Among 9 films that contain bismuth, the one with an ionisation energy of 5.08 eV, within 0.07 eV, is sought. Candidates are calculated one after another with PBEsol, using VASP. Before these calculations, the structures had been relaxed with PBE.

Values of band gap from earlier calculations are available for all candidates and are given below.

```
candidate         crystal structure    film  band gap (eV)
Ga2BiSb(110)                  I-42d   8.9 Å          0.264
NaBiO2(001)                    C2/c   4.8 Å          2.329
InBi(110)               zinc blende   9.7 Å          0.164
AgBiS(010)                     Pnma   4.4 Å          0.478
GaBiO3(001)                    C2/m  20.7 Å          1.775
AlBiO3(11-20)                   R3c  10.8 Å          2.339
Li2NbBiO6(11-20)                R-3   5.3 Å          1.000
YBiO3(11-20)                   P3m1   7.5 Å          2.652
Li3YBi2(10-10)                P-3m1   8.1 Å          0.214
```

In selecting candidates, use was made of the observation that films that contain bismuth with a larger band gap mostly have a higher ionisation energy, according to earlier results. For the first candidate, Li2NbBiO6(11-20), the ionisation energy comes out as 6.76 eV. The value exceeds the target. The next candidate therefore has a smaller band gap: InBi(110), at 0.164 eV, which gives 4.18 eV. A straight line through the last two results puts the target at a band gap of about 0.456 eV. Of the remaining candidates, AgBiS(010) comes nearest, with 0.478 eV, and gives 5.10 eV. Its value lies within the tolerance, and it is thus the crystal sought.